Finding a crystal with a given band gap among crystals that contain oxygen

To find which of 12 crystals that contain oxygen reaches a band gap of 1.767 eV within 0.200 eV, candidates are calculated in turn with TPSS in VASP.

For all candidates, the mean atomic mass is known in advance, as shown below.

| candidate | structure | mean atomic mass (u) |
|---|---|---|
| SrHfO3 | R-3c | 63 |
| MgPb2TeO6 | Fm-3m | 66 |
| SrNbO3 | cubic perovskite | 46 |
| SrO | rock salt | 52 |
| SrZrO3 | R-3c | 45 |
| SiGeO4 | I4_1md | 27 |
| In6WO12 | R-3 | 56 |
| YAlO3 | I4/mcm | 33 |
| MgAl2O4 | spinel | 20 |
| BaSrTa2O6 | P4/mmm | 68 |
| Zn3CdHg2O6 | Cm | 67 |
| Ba2TaAlO6 | P4/mmm | 58 |

Among crystals that contain oxygen, a higher mean atomic mass has mostly gone together with a smaller band gap in earlier results, and the search uses this as a guide.

We begin with Ba2TaAlO6, for which the calculation gives 0.916 eV. The result lies below the target, so the next choice is SrO, with a lower mean atomic mass of 52 u. This gives 3.359 eV. A straight line through the last two results puts the target at a mean atomic mass of about 56 u. Of the candidates left, In6WO12 (56 u) comes nearest, and it gave 2.042 eV. The closest that any computed crystal came was 2.042 eV, for In6WO12. The earlier results and the search rule suggest that a crystal meeting the target of 1.767 eV would have a mean atomic mass between 56 u and 58 u. As no untried candidate lies between these two values, the search ends at this point with no crystal found.